Let's find a crystal among 10 crystals that contain bromine whose shear modulus is 25.26 GPa, within 0.80 GPa. We run VASP with PBE+D3(BJ) on one candidate at a time. Each candidate's volume per atom is already known from earlier calculations, and the table collects them:

```
candidate   structure  volume per atom (Å³)
Bi2IBrO2         P4mm                22.689
ZnCdI2Br2        Pmm2                34.142
Be2Br3Cl           Cm                25.448
Al2Se2BrCl       Pmm2                22.551
Ca2H2BrCl        P4mm                17.532
Hf2BrN2Cl         R3m                17.521
Ca2BrCl3         P3m1                28.515
Mg2BrCl3           Cm                23.251
HgIBr           P-4m2                36.616
BiBr3            C2/m                35.594
```

To choose the next candidate, we lean on earlier results for crystals that contain bromine, which show that those with a larger volume per atom mostly have a lower shear modulus.

Our first choice is Ca2BrCl3, and we get 9.38 GPa.

This is below the target. The next crystal is Hf2BrN2Cl, whose volume per atom of 17.521 Å³ is smaller. It gives 25.60 GPa.

This is the one, so we stop the search here.